We want the biaxial strain in the (0001) plane at which ZnCdHgTe3 (P3m1) has a density of 6.80 g/cm³, give or take 0.01 g/cm³. The runs below use Stillinger-Weber in LAMMPS. Only the following settings are available for the runs: -3.6, -2.4, -1.2 and 0 %.

At 0 % the result is 6.61 g/cm³. The value so far is too low. Since stretching a crystal usually lowers its density, the next setting to try is −2.4 %, and that gives 6.80 g/cm³. That meets the target within the tolerance, and the search ends here.